Finding the number of layers that gives MoTe2 (P6_3/mmc) a chosen ionisation energy

The question for MoTe2 (P6_3/mmc) is at which number of layers its ionisation energy reaches 4.97 eV, within 0.01 eV. We answer it with rev-vdW-DF2 calculations in Quantum ESPRESSO 7.5. The calculations can only be run at the following settings: 1, 2, 3 and 4 layers.

The first run, at 2 layers, gives 5.05 eV. That is too high, and a single run does not show which way to move, so a second run follows at 3 layers. It gives 5.01 eV. The change was in the right direction, yet too small. Going further, to 4 layers, gives 4.98 eV. This is within the tolerance of the target, so the search ends here.